**Finding a chosen ionisation energy among sheets that contain platinum**

Target: an ionisation energy of 7.3 eV, within 0.1 eV, for one of 8 sheets that contain platinum. Calculations are done one at a time with r2SCAN in VASP. From previous calculations, the mean nearest-neighbour distance of each candidate is listed below.

```
candidate   mean nearest-neighbour distance (Å)
PtO2                                     2.0362
Pt3Te4S2                                 2.5273
ZrPt2Se2S4                               2.4350
ZrHfPtS6                                 2.4554
Pt2SnSe6                                 2.5330
Pt3Se2S4                                 2.4173
PtSnSe4                                  2.5539
Zr3PtSeS7                                2.4848
```

Choice of candidate uses a trend from earlier results: among sheets that contain platinum, those with a larger mean nearest-neighbour distance mostly have a lower ionisation energy.

The first calculation, for ZrPt2Se2S4, gives 6.2 eV. The result is below target. Next comes PtO2, whose mean nearest-neighbour distance is smaller at 2.0362 Å, and it gives 7.3 eV. Close enough to 7.3 eV, so this crystal is the answer. Stopped after two runs.